I looked for a crystal among 16 crystals that contain strontium with a band gap of 0.5 eV, within 0.1 eV, calculating the band gap for one candidate at a time with PBEsol in Quantum ESPRESSO. The formation energy of each candidate is known from earlier calculations and is listed below.

```
candidate         structure  formation energy (eV/atom)
SrHfMo2P6              Pma2                      -0.701
SrCaHf2O6              P4mm                      -3.401
SrCd2S3                Cmmm                      -0.854
SrCaPb2S6             I-42m                      -0.856
Sr3Te2Se              P-6m2                      -1.768
SrZn2P2               P-3m1                      -0.704
BaSrMgO3               Imm2                      -2.532
SrPd2As2             P4/nmm                      -0.789
Sr2ClF3               Pn-3m                      -3.421
SrCd3O4                R-3m                      -1.490
Sr2ZrTi2SnPb2O12       I4mm                      -2.622
Sr3CrN3              P6_3/m                      -0.959
SrCaTiSnO6             P4mm                      -2.725
Sr3As2                P-3m1                      -1.109
SrCaO2                 Pnma                      -2.840
SrFePbBi             I4/mmm                      -0.079
```

I picked the next candidate using a trend seen in earlier results for crystals that contain strontium, where those with a higher formation energy mostly have a smaller band gap. The first candidate is Sr2ZrTi2SnPb2O12, whose band gap comes out as 1.8 eV. Since the result exceeds the target, the next candidate has a higher formation energy. I took Sr3Te2Se (-1.768 eV/atom) and obtained 1.8 eV. The value is above the target. Moving to a higher formation energy, I calculated Sr3CrN3, whose formation energy is -0.959 eV/atom, and found 0.0 eV. Linearly, the last two results suggest a formation energy of roughly -1.184 eV/atom. The nearest remaining candidate, Sr3As2 (-1.109 eV/atom), gives 0.5 eV. That is within the tolerance of the target, and I stopped the search at this crystal.